Screening of crystals that contain strontium with respect to maximum zone-centre phonon frequency without LO shift

Which of 13 crystals that contain strontium has a maximum zone-centre phonon frequency without LO shift of 622 cm⁻¹, within 20 cm⁻¹, was determined by calculating the maximum zone-centre phonon frequency without LO shift of the candidates one by one with PET-OMat-S in UPET. The following table lists the candidates together with their bulk modulus, taken from earlier calculations.

| candidate | structure | bulk modulus (GPa) |
|---|---|---|
| Sr2PCl | R-3m | 29.5 |
| SrZrNi10 | P6/mmm | 146.1 |
| SrLi4Se2I2 | P4/mmm | 21.9 |
| Sr2Al2GaGe | Pmm2 | 44.2 |
| SrCaAsCl | Pmmm | 35.8 |
| SrCaMg4Sb4 | P2/m | 38.2 |
| SrCoF6 | R-3m | 50.4 |
| Sr2TaFeO6 | P4/mmm | 151.8 |
| SrLi4 | P6_3/mmc | 12.9 |
| BaSrMn2O6 | Fm-3m | 110.7 |
| Sr4As3 | I-43d | 34.0 |
| Sr2InSbS6 | Pmm2 | 39.3 |
| Sr2FePtO6 | P4/mmm | 136.0 |

For crystals that contain strontium, earlier results indicate that the maximum zone-centre phonon frequency without LO shift is mostly higher when the bulk modulus is higher. This relation was applied in selecting the candidates. The search was started with Sr2InSbS6, giving 371 cm⁻¹. This result is too low, so a crystal with a higher bulk modulus was chosen next: Sr2FePtO6, whose bulk modulus is 136.0 GPa. It gave 628 cm⁻¹. This crystal matches the target of 622 cm⁻¹ within the tolerance and was accordingly taken as the result of the search.